Calculations with PBE+D3(BJ), performed in the unnamed plane-wave code for one candidate at a time, are used to find which of 9 crystals that contain bromine has a density of 5.212 g/cm³ to within 0.090 g/cm³.

The mean atomic mass of each candidate is already known and is listed below.

| candidate | structure | mean atomic mass (u) |
|---|---|---|
| Al2PBr | Cm | 41 |
| NbPBr | P-6m2 | 68 |
| ZnCdBrCl3 | P3m1 | 61 |
| Al2SbBr | Cm | 64 |
| CuAsBr4 | C2/m | 76 |
| MoPBr | R3m | 69 |
| SnBr2F2 | Cmmm | 63 |
| Sb7Br3 | C2/m | 109 |
| Zn2PBr | R3m | 60 |

The choice of candidates is guided by earlier results for crystals that contain bromine, in which a higher mean atomic mass mostly accompanies a higher density. The search begins with ZnCdBrCl3, which gives 4.173 g/cm³. This is too low, so a crystal with a higher mean atomic mass is taken next. The choice is CuAsBr4, with a mean atomic mass of 76 u, and it gives 4.876 g/cm³. The value is below the target. A higher mean atomic mass is therefore sought, and Sb7Br3 (109 u) is calculated next, giving 6.036 g/cm³. The screening stops here without a result. Taken together, the computed values and the selection rule indicate a mean atomic mass between 76 u and 109 u for the wanted crystal, and none of the candidates still untried lies in that range. The value closest to the target of 5.212 g/cm³ was 4.876 g/cm³, obtained for CuAsBr4.